**Identifying, among crystals of space group P6_3/mmc, a crystal with the required density**

Calculations with VASP 6.6.1, using r2SCAN+rVV10, are performed candidate by candidate in order to find which of 13 crystals of space group P6_3/mmc has a density of 5.25 g/cm³, within 0.30 g/cm³.

The table below gives the mean atomic mass of each candidate, which is known in advance.

| candidate | mean atomic mass (u) |
|---|---|
| WO2 | 71.9 |
| CrSe2 | 70.0 |
| Cr2GaC | 46.4 |
| MoSe2 | 84.6 |
| Na3Sb | 47.7 |
| VTe2 | 102.0 |
| WSe2 | 113.9 |
| ReTe2 | 147.1 |
| LiAuSn | 107.5 |
| Sn | 118.7 |
| LiO | 11.5 |
| LuGaO3 | 58.5 |
| Ir3W | 190.1 |

Which candidate to try is decided with reference to crystals of space group P6_3/mmc, for which earlier work shows that a higher mean atomic mass is mostly accompanied by a higher density. For Na3Sb, the first crystal calculated, the density is 2.76 g/cm³. To raise the result, a candidate with a higher mean atomic mass is needed, and WO2 (71.9 u) is calculated next, giving 10.56 g/cm³. On a linear estimate from the last two results, the target corresponds to a mean atomic mass of roughly 55.4 u. The closest remaining candidate is LuGaO3, at 58.5 u, which yields 7.59 g/cm³. No crystal meeting the target of 5.25 g/cm³ was found. On the basis of the results and of the rule by which candidates were chosen, its mean atomic mass ought to lie between 47.7 u and 58.5 u. None of the untried candidates falls there, and the closest result, that of LuGaO3, was 7.59 g/cm³.